Formation energy screening of crystals that contain lead

Goal: pick, from 11 crystals that contain lead, a crystal with a formation energy of 0.505 eV/atom within 0.080 eV/atom. The formation energy comes from PET-OMat-S runs in UPET, one candidate at a time.

For each candidate, the mean nearest-neighbour distance is known from earlier calculations and appears in the following table.

```
candidate           mean nearest-neighbour distance (Å)
Zn2CdPb (F-43m)                                   3.076
Si5SnPbC5 (Cm)                                    2.001
Pb6Te3Se2S (Pmm2)                                 3.094
GePb (zinc blende)                                2.793
Cs8BaPbBr12 (R-3)                                 3.353
LaNi2PbS6 (Fm-3m)                                 2.470
CaSnPbCl6 (P312)                                  2.819
SiPb3 (P6_3mc)                                    2.797
Ge7SnPb6 (C2)                                     2.756
Ge3Sn3Pb4 (Imm2)                                  2.789
CdPbTe2 (R-3m)                                    3.130
```

The choice draws on earlier results for crystals that contain lead: where the mean nearest-neighbour distance is larger, the formation energy is mostly lower.

1. Starting with GePb, we obtain 0.255 eV/atom.
2. The value undershoots, so we select Ge7SnPb6, whose mean nearest-neighbour distance of 2.756 Å is smaller. This gives 0.225 eV/atom.
3. The value for Ge7SnPb6 goes the wrong way despite its mean nearest-neighbour distance. The rule of thumb has limits, and the search carries on. To raise the value, we pick a crystal with a smaller mean nearest-neighbour distance, LaNi2PbS6 at 2.470 Å. It gives -0.549 eV/atom.
4. Against expectation, LaNi2PbS6 shifts the result away from the target. We conclude that mean nearest-neighbour distance alone does not control it and continue. To raise the value, we pick a crystal with a smaller mean nearest-neighbour distance, Si5SnPbC5 at 2.001 Å. It gives 0.495 eV/atom.

This crystal meets the target of 0.505 eV/atom, so the search ends after four runs.